# The share of Al replaced by Fe that gives AlCo (CsCl type) a chosen density

At which share of Al replaced by Fe does AlCo (CsCl type) have a density of 8.26 g/cm³, to within 0.10 g/cm³? We address this with PET-OMat-S calculations in UPET 0.3.1. Runs were possible only at the settings 0, 33.3, 66.7 and 100 %.

We begin at 33.3 %. The result is 6.85 g/cm³. The value is too low. A single run cannot show the trend, so we also run at 100 %. That gives 8.30 g/cm³. This value meets the target of 8.26 g/cm³ within the tolerance. The search is complete.